The aim of this part was to find the strain along [110] under uniaxial stress at which the volume per atom of CdSe (zinc blende) reached 29.113 Å³, within 0.030 Å³. To answer this, calculations were run with HSE06 in the unnamed plane-wave code. We were able to run the calculations at -3, -1.5, 0, +1.5 and +3 % and at no other settings.

The first run, at −3 %, gave 28.688 Å³. At this point the value was too low. From physics, stretching a crystal usually gives it more volume. Following this, 0 % was run next and gave 28.986 Å³. A straight line through the last two runs reached the target at about +1.3 %. The nearest available setting was +1.5 %, which gave 29.114 Å³. The result was within the tolerance, and the search ended here after three runs.